To find at which share of F replaced by H the lattice parameter a of KF (rock salt) comes to 5.3552 Å, within 0.0100 Å, we ran calculations with PBEsol in VASP 6.6.1. Only the settings 0, 25, 50, 75 and 100 % can be used for the calculations.

The first run, at 75 %, gives 5.4988 Å. That is above the target, but one point does not tell which way to go. A run at 50 % gives 5.4182 Å. The straight line through the last two points crosses the target at about 30 %. Running at 25 %, the closest available setting, gives 5.3569 Å. With this result inside the tolerance, the search for 5.3552 Å is complete after three runs.

A complete record of the runs, kept in the order in which they were made, is given below.

| share replaced (%) | a (Å) |
|---|---|
| 75 | 5.4988 |
| 50 | 5.4182 |
| 25 | 5.3569 |